Screening crystals of space group P4mm that contain gold for a given formation energy

Among 9 crystals of space group P4mm that contain gold, one with a formation energy of -0.5249 eV/atom, within 0.0200 eV/atom, is sought. Calculations use MACE-MPA-0 in MACE, for one candidate at a time. The table below gives the volume per atom of every candidate. These values come from earlier calculations.

| candidate | volume per atom (Å³) |
|---|---|
| InAu9SnSb | 19.560 |
| Co3Au3Ru2 | 14.546 |
| LiLaAu4Ge4 | 21.343 |
| AlGaAu | 18.709 |
| Al3Ni2Au3 | 15.021 |
| SmYAu2Bi4 | 27.068 |
| Fe2Co2Au3Pt | 14.809 |
| ZnCo3Au3Pd | 14.639 |
| Ti2CuAu | 15.647 |

Among crystals of space group P4mm that contain gold, earlier results link a larger volume per atom to a lower formation energy in most cases. This guides the search.

The search begins with ZnCo3Au3Pd, which gives a formation energy of 0.0982 eV/atom. The result is too high. We turn to a larger volume per atom and choose LiLaAu4Ge4 (21.343 Å³). It yields -0.3625 eV/atom. This lies above the target. We therefore try SmYAu2Bi4, whose volume per atom is larger, at 27.068 Å³. Its result is -0.5512 eV/atom. The search aimed at -0.5249 eV/atom. From the results and the guiding rule, the volume per atom of the wanted crystal should fall between 21.343 Å³ and 27.068 Å³. No untried candidate lies there. The value for SmYAu2Bi4, -0.5512 eV/atom, came closest. The search therefore ended without a result.